## Mean nearest-neighbour distance of Si2Ge (C2/m) as a function of strain along [100] under uniaxial stress

Calculations with GFN1-xTB, performed in tblite 0.8.0, are used to determine the strain along [100] under uniaxial stress at which Si2Ge (C2/m) attains a mean nearest-neighbour distance of 2.442 Å, within 0.001 Å. The setting can take only the values -1.5, 0, +1.5 and +3 %, and no others are available for calculation.

Starting at 0 %, the calculation gives 2.439 Å. At this stage the result was too low. It is known that stretching a crystal usually moves its atoms apart. Accordingly, the search moved to +1.5 %, where the calculated value was 2.442 Å. As this is within the tolerance of the target value, no further runs were made. The search required two runs.